### Pressure as a control on the lattice parameter a of GaInSb2 (P3m1)

For GaInSb2 (P3m1), the question is which pressure yields a lattice parameter a of 4.527 Å within 0.004 Å. Calculations with PET-OMat-S, carried out in UPET, provide the answer. No settings other than 0, 0.5, 1 and 2 GPa were considered in the runs.

The search opens with a run at 0 GPa, which gives 4.545 Å. The current value is too high, and the physics offers a clear guide here: pressure usually shortens the lattice parameters. Following this, the search turns to 0.5 GPa, where the value is 4.525 Å. With the result now inside the tolerance, the search ends. It required two runs in all.